At which biaxial strain in the (0001) plane does the band gap of TiPBr (P3m1) come to 1.26 eV, within 0.01 eV? We answered this with r2SCAN calculations in Quantum ESPRESSO. The crystal structures had been relaxed beforehand with PBE+D3(BJ). Only -1.5, -1, -0.5 and 0 % are available as settings for the runs.

Starting at 0 %, we obtain 1.31 eV.

The result of the first run was too high. That run used a setting at the end of the range, so only one side was left to search. With -1 %, the value was 1.26 eV.

The result is close enough to 1.26 eV, so no further runs were needed.